A prescribed strain normal to the plane for Sr2CaO3 (P-3m1) and the biaxial strain in the (0001) plane required to reach it

The biaxial strain in the (0001) plane at which the strain normal to the plane of Sr2CaO3 (P-3m1) attains 1.6 %, to within 0.2 %, is to be determined. For this purpose, calculations are carried out with revPBE+D3 using SIESTA. The settings open to calculation are restricted to -2.4, -1.2, +1.2 and +2.4 %.

The starting point is +2.4 %, for which -1.5 % is found. The value obtained so far is too low. Since a crystal that is stretched in a plane usually gets thinner across it, the next run is made at -1.2 %, which gives 0.7 %. A straight line through the last two runs reaches the target at about -2.7 %. The nearest available setting is -2.4 %, which gives 1.5 %. This value lies within the tolerance of the target, so the search is concluded after three runs.

All runs described in the preceding paragraphs are collected in the following table, in the order in which they were performed.

\begin{tabular}{lr}
\hline
strain (\%) & normal strain (\%) \\
\hline
2.4 & -1.5 \\
-1.2 & 0.7 \\
-2.4 & 1.5 \\
\hline
\end{tabular}